The aim is to find the pressure at which BN (wurtzite) has a width of the top valence band of 5.57 eV to within 0.02 eV, using PBE in the unnamed code. Only -2, -1, 0, 0.9, 2.1, 4.5, 9, 15, 22.5 and 30 GPa can be used as settings for the runs.

The first run, at 0 GPa, gives 5.37 eV. That is too low, and one run does not show which way to go, so we tried -2 GPa next, which gives 5.34 eV.

A straight line through the last two runs reaches the target at about 13.33 GPa. The nearest available setting is 15 GPa, which gives 5.57 eV. Close enough to 5.57 eV, so the search is complete.